The biaxial strain in its plane is varied until the minimum optical phonon frequency of WSeS (single layer) lies within 0.5 cm⁻¹ of 215.7 cm⁻¹. The minimum optical phonon frequency is obtained with GFN1-xTB in tblite. Only the settings -1.5, 0, +1.5 and +3 % are available for calculation.

The search starts at +1.5 %, which gives 209.1 cm⁻¹. The result is below the target. A second run at +3 % is needed to find the direction. It gives 204.8 cm⁻¹. From a straight line through the last two results, the target lies at about -0.8 %. The next run is at -1.5 % and gives 215.4 cm⁻¹. The target is met within the tolerance. The search ends with this run.